## Selecting a crystal by Debye temperature from among crystals of space group P4/mmm that contain oxygen

Target: a Debye temperature of 498.7 K, within 9.0 K, among 10 crystals of space group P4/mmm that contain oxygen. Candidates are calculated sequentially with MACE-MPA-0 in MACE 0.3.16. For reference, the table below lists the mean nearest-neighbour distance of every candidate, taken from earlier calculations.

| candidate | mean nearest-neighbour distance (Å) |
|---|---|
| RbHf2InO6 | 2.17 |
| Ba3Zr2TiO9 | 2.23 |
| Ba2SnPbO6 | 2.28 |
| Sr2HfTaO6 | 2.21 |
| Ba2TaRuO6 | 2.18 |
| BaHfSO2 | 2.38 |
| SrCa2PbO | 2.70 |
| Cs2TaNbO6 | 2.25 |
| CsNaNb2O6 | 2.21 |
| HfAl2GeO6 | 1.98 |

The choice of candidate is guided by earlier results for crystals of space group P4/mmm that contain oxygen: in these, the mean nearest-neighbour distance and Debye temperature mostly move in opposite directions, so a larger mean nearest-neighbour distance points to a lower Debye temperature.

The first candidate is CsNaNb2O6, with a calculated Debye temperature of 582.9 K. Since the value is too high, BaHfSO2 is tried next because of its larger mean nearest-neighbour distance of 2.38 Å. Its result is 356.6 K. A linear estimate from the last two results suggests a mean nearest-neighbour distance of roughly 2.27 Å. The nearest remaining candidate is Ba2SnPbO6, at 2.28 Å, which yields 391.8 K. Too low. The next choice is Ba3Zr2TiO9, whose mean nearest-neighbour distance of 2.23 Å is smaller, and it yields 526.1 K. Linear estimate for the mean nearest-neighbour distance at the target: about 2.24 Å. Nearest remaining candidate: Cs2TaNbO6, at 2.25 Å, giving 516.4 K. The search ends here without a match. On the basis of the results so far and the rule guiding the search, the wanted crystal should have a mean nearest-neighbour distance between 2.25 Å and 2.28 Å, but none of the candidates not yet calculated falls in that range. The closest result was that of Cs2TaNbO6, at 516.4 K.